### A band gap target and a screen of crystals that contain gallium

To find a crystal among 11 crystals that contain gallium with a band gap of 3.75 eV (within 0.10 eV), I calculated candidates one at a time using rSCAN in GPAW. The crystal structures had been relaxed with HSE06 before these calculations.

The table lists the known mean atomic mass for each candidate.

\begin{tabular}{lr}
\hline
candidate & mean atomic mass (u) \\
\hline
GaInCdSiAs4 (I-4) & 78.1 \\
Ga2PN (Cm) & 46.1 \\
Ga3BN4 (P-43m) & 34.5 \\
AlGaIn2N4 (Cmmm) & 47.8 \\
Ga2CdSiAs4 (I-42m) & 72.5 \\
GaCuS2 (I-42d) & 49.3 \\
GaN (zinc blende) & 41.9 \\
GaBN2 (P-4m2) & 27.1 \\
AlGa2Ag3S6 (P31c) & 56.9 \\
GaSb (zinc blende) & 95.7 \\
Al5Ga3P4N4 (P1) & 32.8 \\
\hline
\end{tabular}

For crystals that contain gallium, earlier results suggest that a higher mean atomic mass usually comes with a smaller band gap, so the choice follows that trend.

First up is GaCuS2, which gives 1.25 eV. The value falls short, so the choice falls on GaBN2, which has a lower mean atomic mass of 27.1 u. It gives 3.70 eV. Close enough: this is the crystal that was wanted.